A target maximum zone-centre phonon frequency without LO shift among crystals of space group P4/mmm

The search covers 16 crystals of space group P4/mmm and seeks a maximum zone-centre phonon frequency without LO shift of 715.5 cm⁻¹, within 20.0 cm⁻¹. The maximum zone-centre phonon frequency without LO shift of each candidate is calculated separately with PBE in CP2K. The mean nearest-neighbour distance of the candidates, as obtained in earlier calculations, is summarised in the following table.

```
candidate  mean nearest-neighbour distance (Å)
Cd7Si                                   3.1329
CaTiSO2                                 2.2158
Sr2BiH                                  2.8927
NbRu                                    2.7554
Sn2SbI                                  3.2143
Sr2ZrPbO6                               2.2774
Ge2SeS                                  2.7838
FeSn2                                   2.8003
ZrHfB2                                  2.4326
TaCo2Ru                                 2.6358
TaNb                                    2.7656
AgMo3                                   2.6560
ZrHfSiC                                 2.5239
ZrRuSi2                                 2.7689
ZnSnO2                                  2.3810
LaIn2Sn                                 3.3424
```

Among crystals of space group P4/mmm, a larger mean nearest-neighbour distance mostly goes with a smaller value of maximum zone-centre phonon frequency without LO shift, according to earlier results. The search makes use of this. The calculation for Cd7Si, taken first, yields 127.0 cm⁻¹. To raise the value, the next candidate is Sr2ZrPbO6, with a smaller mean nearest-neighbour distance of 2.2774 Å. Its result is 716.7 cm⁻¹. With this result the search for a crystal matching 715.5 cm⁻¹ is complete.